The task is to find the pressure at which the lattice parameter a of Sc2Ge2Te3S2 (Cm) reaches 12.5633 Å, within 0.0200 Å. This is answered by calculations with PET-OMAD-S in UPET 0.3.1. Calculations can be carried out only at the following settings: 0, 1.5, 3 and 6 GPa.

At 3 GPa, the first calculation yields 12.3571 Å.
With the value too low, the choice of the next setting follows from physics: pressure usually shortens the lattice parameters. The run at 0 GPa gives 12.5631 Å.
This result is acceptable within the tolerance, which ends the search.